Which of the crystals that contain manganese has the wanted density

This page tracks a search among 13 crystals that contain manganese. The goal is a density of 9.3 g/cm³, give or take 0.3 g/cm³. Candidates are calculated one by one with PBEsol in VASP 6.6.1.

Known values of mean atomic mass for the candidates:

| candidate | structure | mean atomic mass (u) |
|---|---|---|
| Mn2GaAu | P4/mmm | 94.1 |
| MnCu2GeTe4 | I-42m | 95.6 |
| MnZn2Al2Ni3 | P4/mmm | 52.0 |
| MnCrCoRh | P4/mmm | 67.2 |
| MnFe7Pt8 | Cmmm | 125.4 |
| BaMnTeS | Pmm2 | 88.0 |
| Mn3Fe6SiGe2 | Immm | 56.1 |
| Mn2AsN | P-6m2 | 49.7 |
| MnNi5Pt2 | Cmmm | 92.3 |
| Mn2S3 | R-3c | 41.2 |
| MnCo5NiPt | Immm | 75.4 |
| MnFeNi5Pt | Immm | 74.9 |
| TiMnO4 | Cmmm | 27.8 |

In earlier results for crystals that contain manganese, candidates whose mean atomic mass is higher mostly have a density that is higher. We rely on this when choosing.

The first candidate is MnFeNi5Pt. Its density comes out as 10.9 g/cm³.

Too high. We move to a lower mean atomic mass and try MnCrCoRh (67.2 u). The result is 9.1 g/cm³.

This is the crystal the search was after. It took two runs to find it.